## Finding the right density among crystals of four elements

We search 12 crystals of four elements for a density of 5.22 g/cm³, within 0.30 g/cm³, calculating one candidate after another with PBEsol as implemented in the unnamed code.

The candidates and their known mean atomic mass are as follows.

```
candidate,structure,mean atomic mass (u)
CoNi2PtMo4,P4/mmm,94.40
TiNb2CN2,P-6m2,45.62
YScAsTe,Cm,84.10
Ti6GaSiB,P-6,43.98
Ga3SbAsP,Imm2,72.80
Fe7RhRe4Si4,P-43m,84.44
RuW3CN3,P3m1,88.33
FeCoRuGe,P3m1,72.12
Sr2NbInS6,Pmm2,57.53
Ti2NiSi2Ge,C2,47.20
TaNbTeSe7,P1,95.43
TaMoCS,P3m1,80.24
```

Among crystals of four elements, earlier results indicate that the mean atomic mass and the density tend to rise together. This is used to guide the choice.

1. Starting with RuW3CN3, the calculation gives 14.53 g/cm³.
2. Too high, so a lower mean atomic mass is called for. The next choice is Ti6GaSiB, at 43.98 u, and it yields 5.00 g/cm³.

It therefore matches the target of 5.22 g/cm³, and the search is complete.